Finding the pressure that gives AlGaSbAs (R3m) a desired maximum zone-centre phonon frequency without LO shift

The question addressed here is at which pressure the maximum zone-centre phonon frequency without LO shift of AlGaSbAs (R3m) reaches 320.2 cm⁻¹, within 1.0 cm⁻¹, and it is answered by PBE calculations in GPAW. Calculations are available only at 0, 1, 2 and 3 GPa, so the answer can be given only in terms of these settings.

Starting at 0 GPa, the first run returns 311.8 cm⁻¹.

With the first run at one end of the range producing a value that was too low, only settings lying on one side were left to examine. Of these, 2 GPa came next, and the result was 327.3 cm⁻¹.

The last two runs, joined by a straight line, suggest that the target lies at about 1.1 GPa. The next run therefore uses 1 GPa, the nearest setting available, and gives 319.7 cm⁻¹.

This lies within the tolerance of the target, and the search therefore ends here.